This part of the work searches over strain along [110] under uniaxial stress for TiAl3 (I4/mmm) until its density matches 3.326 g/cm³ to within 0.005 g/cm³, using PBE calculations in GPAW. Only -2, -1, 0, +1 and +2 % are open to us as settings for the runs.

The first run, at 0 %, gives 3.353 g/cm³. So far the result is too high. Since stretching a crystal usually lowers its density, we moved to +2 % next, and that gave 3.301 g/cm³. A straight line through the last two runs reaches the target at about +1.0 %. The nearest setting we can use is +1 %, which gives 3.327 g/cm³. This is close enough to the target of 3.326 g/cm³, and we stop after three runs.